Among 11 crystals of two elements, the aim is to find one with a minimum direct gap of 3.5 eV, within 0.2 eV, by calculating the minimum direct gap with PW91 in GPAW for one candidate after another.

The table below summarises the formation energy of the candidates, known from earlier calculations.

| candidate | structure | formation energy (eV/atom) |
|---|---|---|
| MgO | rock salt | -2.761 |
| BP | wurtzite | -0.426 |
| RbI | CsCl type | -1.609 |
| KI | CsCl type | -1.570 |
| PbSe | rock salt | -0.574 |
| AlSb | wurtzite | -0.209 |
| PbTe | rock salt | -0.409 |
| GaN | NiAs type | 0.117 |
| ZnSe | zinc blende | -0.729 |
| CaF2 | Pnma | -3.904 |
| CsI | CsCl type | -1.680 |

Earlier results for crystals of two elements show that those with a higher formation energy mostly have a smaller minimum direct gap, which guides the choice among these candidates.

Calculated first, BP gives 2.8 eV. Next, because the value is too low, comes ZnSe, whose formation energy of -0.729 eV/atom is lower. Its result is 1.1 eV. Contrary to the rule of thumb, ZnSe moved the result away from the target. The formation energy therefore does not decide everything, and the search continues. Since the result is too low, the next candidate has a lower formation energy. This is CsI, at -1.680 eV/atom, and it gives 3.8 eV. A straight line through the last two results puts the target at a formation energy of about -1.574 eV/atom. Of those left, KI comes nearest (-1.570 eV/atom), and it gives 3.6 eV. The crystal thus meets the target within the tolerance, and the search ended.